## Screening crystals that contain sodium to match a target band gap

In this example we had 11 crystals that contain sodium and wanted to find one with a band gap of 8.191 eV, within 0.300 eV. We calculated the band gap with G0W0@PBE in ABINIT, one candidate at a time. Before these calculations, the crystal structures had been relaxed with PBE.

To guide the search, we used the mean atomic mass, which was already known for all candidates. The table below gives it.

```
candidate	mean atomic mass (u)
NaCl (CsCl type)	29
NaZnHCl2 (Pmmm)	32
NaNbO3 (R3m)	33
K2Na2PBr (P4mm)	39
CsNaS (P4/nmm)	63
KNaCl2 (P-3m1)	33
NaLaAsI (P4/mmm)	91
CsNaSe (P4/nmm)	78
Na2BrCl (P4/mmm)	40
NaMgAs (P4/nmm)	41
NaLiCl2 (P4/mmm)	25
```

We used a trend seen in earlier results for crystals that contain sodium: those with a higher mean atomic mass mostly had a smaller band gap. This guided which candidate we picked.

The first candidate was NaZnHCl2, and its band gap came out as 4.098 eV. Too low. We moved to a crystal with a lower mean atomic mass and chose NaLiCl2, at 25 u. Its result was 8.241 eV. This was the crystal we had been looking for, so the search stopped here.